A search over the pressure for the band gap of MgZnO2 (P-4m2)

Using PBEsol as run in Quantum ESPRESSO, calculations are performed for MgZnO2 (P-4m2) at several values of the pressure until its band gap lies within 0.020 eV of 2.175 eV. For this question, the available settings are 0, 5, 10 and 15 GPa. Runs at any setting in between cannot be made.

The search begins at 15 GPa, where the result is 2.204 eV. With the first run at an extreme setting and its value too high, all remaining choices lay on one side. Of these, 5 GPa was taken next. Its result was 2.021 eV. The runs at 5 GPa and 15 GPa fall on either side of the target, and so 10 GPa, lying between them, is chosen next. It yields 2.125 eV. The search ends without a setting that meets the target of 2.175 eV. It lies between the results of 10 GPa and 15 GPa, two neighbouring settings, and neither is close enough. The nearer one is 15 GPa, which gives 2.204 eV. Joining the two results by a straight line, one would expect to reach the target at about 13.2 GPa.